The aim was a formation energy of −0.258 eV/atom for GeSnSe4 (P2/m), within 0.010 eV/atom, by varying the share of Se replaced by S. Calculations used PBE+D3(BJ) in GPAW. Only 0, 25, 50, 75 and 100 % are available as settings for the runs.

The run at 50 % gives −0.348 eV/atom. The value is too low, and one run does not show which way to go. A run at 25 % gives −0.289 eV/atom. The step was in the right direction but too short. A run at 0 % gives −0.253 eV/atom. This lies within the tolerance, which ends the search after three runs.